Target: a strain normal to the plane of 1.003 % for CaSi2 (R-3m), within 0.090 %. The biaxial strain in the (0001) plane is varied in PET-OMat-S runs with UPET. Settings are limited to -2.4, -1.2, +1.2 and +2.4 %.

A first run at -1.2 % yields 0.470 %. The value so far is too low. Since a crystal that is stretched in a plane usually gets thinner across it, the next run uses -2.4 %, which gives 0.974 %. With this result inside the tolerance, the search is complete.